The aim was to find the biaxial strain in the (001) plane at which the density of GeSnC14 (P-4m2) reached 5.153 g/cm³, within 0.008 g/cm³. This was determined by calculations with LDA in CP2K. Calculations could be carried out only at -1, -0.5, 0, +0.5 and +1 %.

The search began at 0 %, where the calculation gave 5.115 g/cm³.

It was known that stretching a crystal usually lowers its density. As the value was too low, −0.5 % was chosen next, and it gave 5.155 g/cm³.

This was within the tolerance, and the search ended.